The aim is to find the pressure at which the volume per atom of Ca2TiMnO6 (P4/mmm) equals 9.98 Å³ to within 0.03 Å³. Calculations were performed with LDA in VASP. Calculations are available only at 0, 4, 8 and 12 GPa.

At 0 GPa, the first calculation yields 10.51 Å³. Because pressure lowers the volume per atom and the present value is too high, setting 4 GPa was taken next. It gave 10.32 Å³.

The last two results, connected by a straight line, meet the target at about 11.2 GPa. At 12 GPa, the closest available setting, the result is 9.99 Å³. With this result inside the tolerance, the search is complete. It required three runs.

The runs are collected below in the order in which they were made.

```
pressure (GPa)  volume per atom (Å³)
0                              10.51
4                              10.32
12                              9.99
```